We want to find the biaxial strain in the (110) plane at which TiAlIrRu (P4mm) has a mean nearest-neighbour distance of 2.6077 Å, within 0.0010 Å. The runs are done with MACE-MPA-0 in MACE. Keep in mind that calculations are available only at 0, +1.2, +2.4 and +3.6 %, so the answer has to be one of these settings.

A first run at 0 % gives 2.6294 Å. Result of the first run, at an extreme setting: too high. Settings on one side are therefore excluded, and +2.4 % is run next. It gives 2.6143 Å. Drawing a straight line through the last two results, we expect the target at about +3.4 %. The nearest setting we can use is +3.6 %, and it gives 2.6077 Å. The target is met within the tolerance, and the search is complete.

Below, the runs described above are listed in the order in which they were carried out.

| strain (%) | mean nearest-neighbour distance (Å) |
|---|---|
| 0 | 2.6294 |
| 2.4 | 2.6143 |
| 3.6 | 2.6077 |